The target is a mean nearest-neighbour distance of 2.2493 Å for Sc2InN3 (P-3m1), to within 0.0008 Å. The setting varied is strain along [0001] under uniaxial stress, and each run uses PBEsol in SIESTA. Runs exist for -2, -1, 0, +1 and +2 % only.

The search begins at 0 %, with a result of 2.2520 Å.

So far the result is too high, and stretching a crystal usually moves its atoms apart. The search therefore moves to −2 %, which gives 2.2439 Å.

A straight line through the last two runs reaches the target at about −0.7 %. The nearest available setting is −1 %, which gives 2.2479 Å.

Between −1 % and 0 %, which are neighbours among the available settings, the result passes through 2.2493 Å, yet neither run lands within the tolerance. The search ends with −1 % as the closest, at 2.2479 Å. Interpolating linearly gives about −0.7 %.